Goal: find which of 10 crystals of space group Pm has a band gap of 1.714 eV, within 0.100 eV. We calculate the band gap one candidate at a time with mBJ in VASP 6.6.1. Before these calculations, another method, r2SCAN, relaxes the crystal structures. Each candidate comes with a known mean atomic mass, as follows:

```
candidate     mean atomic mass (u)
Al6Sb3As2P                   59.00
AlInAsP                      61.92
Hf3SiGe2N8                   58.63
MgZnO2                       30.42
In3SbAsP                     95.35
Si5GeN8                      23.22
CdCu4HgSi2O8                 46.96
Al4Ga2As3P3                  47.09
YSc3Al2N6                    30.15
Sc4GaIn3N8                   44.13
```

The choice follows a trend from earlier results: in crystals of space group Pm, the mean atomic mass and band gap mostly move in opposite directions, so a higher mean atomic mass points to a smaller band gap.

1. We start with YSc3Al2N6 and get 1.878 eV.
2. Above target, so a higher mean atomic mass is next: MgZnO2 (30.42 u) gives 3.542 eV.
3. MgZnO2 goes the wrong way despite its mean atomic mass. The mean atomic mass alone does not decide the outcome, and the search goes on. Since the value is too high, we try Hf3SiGe2N8, which has a higher mean atomic mass (58.63 u). Result: 3.205 eV.
4. Too high. We pick AlInAsP with a higher mean atomic mass of 61.92 u and obtain 1.770 eV.

That matches 1.714 eV, and the search ends with this crystal after four runs.